### In-plane stress of W3MoSe5S3 (Cm) as a function of biaxial strain in the (100) plane

Below, the biaxial strain in the (100) plane is varied for W3MoSe5S3 (Cm) until its in-plane stress lies within 0.4 GPa of −4.9 GPa. The calculations were done in UPET 0.3.1 with PET-OMAD-S+D3(BJ). Keep in mind that runs exist for -1.6, -0.8, +0.8 and +1.6 % only.

We start at +0.8 %, which gives 2.1 GPa. At this point the result is too high. It is known that more stretching needs more tensile stress. The search therefore continues with −0.8 %, and the value becomes −2.3 GPa.

A straight line through the two latest points meets the target at roughly −1.75 %, so the next run is at the nearest available setting, −1.6 %. It yields −4.7 GPa. This meets the target within the tolerance. In total the search took three runs.